Finding the biaxial strain in the (100) plane that gives Si5Ge3C4 (Pm) a chosen volume per atom

At which biaxial strain in the (100) plane does the volume per atom of Si5Ge3C4 (Pm) come to 13.36 Å³, within 0.03 Å³? The following runs with r2SCAN in VASP settle this. The workflow can run calculations only at -1.6, -0.8, 0, +0.8 and +1.6 %.

The first run, at 0 %, gives 13.61 Å³.

The next run uses -0.8 %. It was chosen because the value so far is too high and because stretching a crystal usually gives it more volume. The result is 13.48 Å³.

A straight line through the last two runs reaches the target at about -1.54 %. The nearest setting available is -1.6 %, which gives 13.35 Å³.

The result is within the tolerance, which ends the search.